**Ba3ZrTi2O9 (P4mm): finding the pressure that gives the wanted band gap**

I want to know at which pressure the band gap of Ba3ZrTi2O9 (P4mm) reaches 1.98 eV, within 0.01 eV. I answer this with rev-vdW-DF2 calculations in CP2K. Before these calculations I relaxed the structures with PBEsol. The available runs cover 0, 5, 10, 15 and 20 GPa and nothing in between.

At 20 GPa the result is 2.02 eV. My first run used a setting at one end of the available range, and the value came out too high. That left only the settings on one side. I ran 15 GPa next, and it gave 1.98 eV. This lies close enough to the target of 1.98 eV, and I stopped after two runs.